# Matching a set lattice parameter a for ZnCdSe2 (P3m1) by varying the pressure

To find the pressure giving ZnCdSe2 (P3m1) a lattice parameter a of 4.034 Å (tolerance 0.009 Å), a series of PET-MAD-S 1.6 calculations was carried out in UPET 0.3.1. Results can only be obtained for 0, 2, 4 and 6 GPa.

The initial calculation, at 0 GPa, returns 4.155 Å. At this stage the result is too high. It is known that pressure usually shortens the lattice parameters, so the search moved to 2 GPa, which gave 4.100 Å. The last two runs, joined by a straight line, reach the target at approximately 4.4 GPa. The next run is therefore at 4 GPa, which gives 4.053 Å. This moved towards the target but fell short. A run further on, at 6 GPa, gives 4.010 Å. No setting meets the tolerance. The target of 4.034 Å lies between the results for the neighbouring settings 4 GPa and 6 GPa, but neither is close enough. The nearer is 4 GPa, with 4.053 Å, and a straight line between the two results reaches the target at about 4.9 GPa.